At which strain along [100] under uniaxial stress does the uniaxial stress of YScGaInN4 (P2/m) reach 2.370 GPa, within 0.400 GPa? We answered this with calculations using PET-MAD-S 1.6 in UPET 0.3.1. The available runs are restricted to -1.6, -0.8, +0.8 and +1.6 %, and intermediate settings were not computed.

Starting at −0.8 %, we obtain −2.271 GPa.

It is known that more stretching needs more tensile stress. As the value so far is too low, the search turned to +1.6 %, where the result was 4.294 GPa.

By a linear estimate from the last two results the target lies near +0.90 %, so the next run was at +0.8 %, the closest available, giving 2.179 GPa.

The result falls within the tolerance, so no further runs are needed. In total the search took three runs.